We look for an elastic constant C33 of 61 GPa, within 2 GPa, among 12 crystals that contain cadmium. The elastic constant C33 is calculated with MACE-MPA-0+D3(BJ) in MACE 0.3.16, one candidate at a time.

The table below lists the formation energy for every candidate, taken from earlier calculations.

| candidate | formation energy (eV/atom) |
|---|---|
| Zn3Cd3Se5S (P3m1) | −0.64 |
| InCdSbS (R3m) | −0.32 |
| AlCd2CuTe4 (I-42m) | −0.29 |
| CdCu2GeTe4 (I-4) | −0.09 |
| Zn2Cd2TeSe2S (P3m1) | −0.55 |
| Cd4Hg2SeS5 (P3m1) | −0.50 |
| CsCdP3O6 (R3) | −1.86 |
| MgZnCd2Te4 (P3m1) | −0.46 |
| In3TlCdAs4Se (R3m) | −0.19 |
| ZrCdAu6S6 (R3) | −0.26 |
| Mg3Cd3Se5S (P3m1) | −0.93 |
| MgCd4Te2Se3 (R3m) | −0.59 |

Earlier results for crystals that contain cadmium link the two properties the opposite way: a higher formation energy mostly comes with a lower elastic constant C33. This holds for crystals that contain cadmium, and we use it to guide the choice. First candidate: InCdSbS. Its elastic constant C33 is 90 GPa. Too high. The next candidate should have a higher formation energy. We choose CdCu2GeTe4, whose formation energy is −0.09 eV/atom, and get 60 GPa. It meets the target within the tolerance. We have found our crystal.